We searched for the share of Ge replaced by C that brought the volume per atom of SiGe (Imm2) to 13.3 Å³, within 0.4 Å³, using PBEsol calculations performed with GPAW 26.7.0. The grid of settings comprised 0, 16.7, 66.7, 83.3 and 100 % only.

At 100 %, the initial calculation yielded 10.9 Å³. A value that was too low came from the first run, which used an extreme setting. The remaining settings all lay on one side, so 66.7 % was taken next, with a result of 13.3 Å³. The value was within the tolerance, and the search was complete after two runs.